At which pressure does the density of CdSnO2 (P4mm) come to 7.035 g/cm³, within 0.020 g/cm³? This was answered with r2SCAN+rVV10 calculations in VASP 6.6.1. Runs were possible only at 0, 1, 2 and 3 GPa.

The search started at 0 GPa, which gave 6.580 g/cm³. The value so far was too low. Since pressure raises the density, the next run used 2 GPa, which gave 6.907 g/cm³. From a straight line through the last two points, the target lay at about 2.8 GPa. A run at the nearest available setting, 3 GPa, returned 7.045 g/cm³. That met the target of 7.035 g/cm³ within the tolerance, which closed the search.

All runs described above are listed below in the order in which they were made.

| pressure (GPa) | density (g/cm³) |
|---|---|
| 0 | 6.580 |
| 2 | 6.907 |
| 3 | 7.045 |